### Searching crystals of space group P-4m2 for a given band gap

Which of 13 crystals of space group P-4m2 has a band gap of 2.8 eV, within 0.1 eV? The band gap is calculated for one candidate at a time, with PW91 in PySCF 2.15.1. The crystal structures had been relaxed with PBEsol before these calculations.

The candidates and their known values of the mean atomic mass are given below.

| candidate | mean atomic mass (u) |
|---|---|
| HfGe2Sn | 110.61 |
| La2I2NCl | 96.85 |
| Zn2NCl | 45.05 |
| AlBAs2 | 46.91 |
| Gd2AuSb4 | 142.64 |
| GaAlP2 | 39.66 |
| AlInP2 | 50.94 |
| Gd2AuSn4 | 140.90 |
| GaAlN2 | 31.18 |
| GaAlAs2 | 61.64 |
| Mn2NCl | 39.83 |
| GaAlSb2 | 85.06 |
| ScNbO4 | 33.64 |

The choice here is guided by earlier results for crystals of space group P-4m2: a higher mean atomic mass mostly comes with a smaller band gap.

First in line is HfGe2Sn, with a calculated value of 0.0 eV.

This is too low, so a crystal with a lower mean atomic mass is tried next: GaAlN2, whose mean atomic mass is 31.18 u. It gives 2.8 eV.

This crystal is the one that was looked for, and the search ends here.